Finding a crystal with a chosen minimum direct gap among crystals that contain tungsten

The task is to find, among 11 crystals that contain tungsten, a crystal with a minimum direct gap of 1.172 eV give or take 0.100 eV. We work through the candidates one by one, using PBEsol in VASP 6.6.1.

For each candidate, the formation energy is already known from earlier calculations. The values are collected in the following table.

```
candidate            formation energy (eV/atom)
TiWH2O6 (R3)                            -1.8957
Ba2CaWO6 (Fm-3m)                        -2.8944
WSi3O8 (C2)                             -2.4714
ZrWBi2O8 (C2)                           -2.1785
CdCu2WO4 (I4mm)                         -0.8230
BaW2PbO8 (I-4)                          -2.3056
W2TeO9 (Cmmm)                           -1.7577
Li2WSnO6 (P4/m)                         -1.9865
Rb3W2Cl9 (P6_3/mmc)                     -1.3874
LiLaW2O8 (I-4)                          -2.5605
Ba2CaWO6 (I4/m)                         -2.9279
```

Earlier results for crystals that contain tungsten show that those with a higher formation energy mostly have a smaller minimum direct gap. We use this to guide the choice among the candidates.

1. Starting with TiWH2O6, we find a minimum direct gap of 2.450 eV.
2. We are too high, which points to a crystal with a higher formation energy. With -1.3874 eV/atom, Rb3W2Cl9 fits, and it gives 1.162 eV.

So this crystal is the one we were searching for, and we can stop here.